# In search of the right strain along [0001] under uniaxial stress: the uniaxial stress of GaIn2AsN2 (P3m1)

Using PBE in VASP 6.6.1, I looked for the strain along [0001] under uniaxial stress at which the uniaxial stress of GaIn2AsN2 (P3m1) equals −1.521 GPa to within 0.300 GPa. Only the following settings could be computed: -2, -1, +1 and +2 %.

I started at −2 % and got −2.724 GPa. So far the value was too low. It is well established that more stretching needs more tensile stress, so the next setting to try was +1 %, and it gave 1.420 GPa.

By a straight line through the last two points, the target should lie around −1.1 %. At −1 %, the nearest setting, the result is −1.380 GPa. This falls within the tolerance, and I stopped there.